The aim is to find, by calculation with PBE in the unnamed plane-wave code, the strain along [010] under uniaxial stress for which the density of Rb2NiTe2 (Immm) equals 4.587 g/cm³ within 0.005 g/cm³. Calculations are available at -2, -1, 0, +1 and +2 % and at no other settings.

Starting at -1 % gives a value of 4.640 g/cm³.

The value so far is too high. Since stretching a crystal usually lowers its density, the next setting is +1 %, which gives 4.587 g/cm³. That is close enough to the target of 4.587 g/cm³, so no further run is needed.